Finding the thickness of a film with (100) faces that gives AlCu (C2/m) the required work function

Target: a work function of 3.950 eV for AlCu (C2/m), within 0.010 eV. Setting varied: thickness of a film with (100) faces. Method: PBE in the unnamed plane-wave code. For this question, the choice is limited to 4, 8.9, 13.9 and 18.9 Å, since those are the only settings at which runs are possible.

A first calculation at 13.9 Å returns 3.991 eV. That is too high, and a single run does not tell us which way to move. A second run at 18.9 Å gives 3.954 eV. This falls inside the tolerance, so no further runs are needed. In total the search took two runs.